Problem: find a crystal among 12 crystals that contain boron with an effective hole mass of 0.319 mₑ, within 0.020 mₑ. Method: calculate the effective hole mass with PBE in VASP, candidate by candidate. The table below lists the band gap of every candidate, taken from earlier calculations.

| candidate | structure | band gap (eV) |
|---|---|---|
| Al5BN6 | R3 | 4.26 |
| YGa2B3N6 | P3m1 | 0.90 |
| Ga3BAs4 | P-43m | 0.53 |
| AlGaInB3P3N3 | P3 | 0.50 |
| Sc2Ga3BN6 | Cm | 2.13 |
| RbZn2BBr2O3 | R32 | 3.62 |
| Al5Ga2BN8 | P3m1 | 2.92 |
| Ga2B2PN3 | Cm | 1.05 |
| Sc2InBN4 | P2/m | 0.40 |
| B4SbP3 | P-43m | 0.92 |
| Al3GaB2P6 | Pm | 0.89 |
| ScGa2BN4 | Pm | 2.22 |

Earlier results for crystals that contain boron show that those with a larger band gap mostly have a larger effective hole mass. This guides the choice. The search starts with Ga3BAs4, which gives 0.110 mₑ. The value falls short of the target, which points to a crystal with a larger band gap. Ga2B2PN3 has 1.05 eV, and its calculation gives 0.451 mₑ. The linear estimate from the last two results is a band gap of about 0.85 eV. Of the crystals left, Al3GaB2P6, at 0.89 eV, is nearest, and it gives 0.307 mₑ. The search is therefore complete after three runs, and this crystal is the answer.